# Search among crystals that contain carbon for a wanted volume per atom

Aim: among 13 crystals that contain carbon, find one with a volume per atom of 16.6 Å³, within 0.8 Å³. Candidates are calculated one by one with PBE in VASP.

The table gives the known mean atomic mass of each candidate.

| candidate | structure | mean atomic mass (u) |
|---|---|---|
| CaScC3 | cubic perovskite | 24.21 |
| Be2C3 | Pm-3m | 10.81 |
| NdCdC | Cmcm | 89.55 |
| Bi4C | Im-3m | 169.59 |
| Al3C | P6/mmm | 23.24 |
| Ti6C | P6/mmm | 42.74 |
| BC5 | P3m1 | 11.81 |
| HfC | P3m1 | 95.25 |
| Hf3C | Cu3Au type | 136.87 |
| Ba3TeC3 | Pm-3m | 82.23 |
| W2C5F | P4/mmm | 55.84 |
| C3N | P1 | 12.51 |
| PC2 | R-3m | 18.33 |

For crystals that contain carbon, mean atomic mass and volume per atom have mostly risen together in earlier results: a higher mean atomic mass, a larger volume per atom. Candidates are picked accordingly. First candidate: Ti6C, with a volume per atom of 18.1 Å³. A lower mean atomic mass should lower the result. Candidate Al3C (23.24 u) gives 16.1 Å³. This crystal meets the target within tolerance, found after two runs. End of search.